The biaxial strain in the (100) plane required for a prescribed mean nearest-neighbour distance in Sc2Ge2O7 (C2/m)

I ask at which biaxial strain in the (100) plane the mean nearest-neighbour distance of Sc2Ge2O7 (C2/m) reaches 1.806 Å, within 0.002 Å, and answer this with rigid-ion Morse calculations in LAMMPS. Only the settings -3, -1.5, 0, +1.5 and +3 % could be computed, so the answer has to be chosen from among them.

I start at 0 % and obtain 1.787 Å. At this point my result was too low. It is known that stretching a crystal usually moves its atoms apart, so the next setting I chose was +1.5 %, and it yielded 1.796 Å. From a linear estimate based on the last two runs, I expect the target near +3.2 %. I run the closest available setting, +3 %, and obtain 1.806 Å. The result agrees with 1.806 Å within the tolerance, which concluded the search. In total I made three runs.

The runs are summarized below in the order in which they were made.

| strain (%) | mean nearest-neighbour distance (Å) |
|---|---|
| 0 | 1.787 |
| 1.5 | 1.796 |
| 3 | 1.806 |